For TaSiC2 (P6_3mc), the thickness of a film with (10-10) faces is sought at which the mean nearest-neighbour distance comes to 1.9346 Å, with a tolerance of 0.0003 Å. Each run is a PET-OMat-S calculation in UPET. Calculations are available only at 5.5, 8.3, 11.1 and 13.9 Å.

A first calculation at 5.5 Å yields 1.9218 Å. A value that is too low at the extreme setting of the range leaves only one direction open. The search continued with 11.1 Å and obtained 1.9351 Å. Because the target lies between the values at 5.5 Å and 11.1 Å, the search continues at 8.3 Å, where the result is 1.9344 Å. This lies within the tolerance, and the search ends after three runs.

The following table summarises every run discussed above, listed in the order of execution.

```
thickness (Å),mean nearest-neighbour distance (Å)
5.5,1.9218
11.1,1.9351
8.3,1.9344
```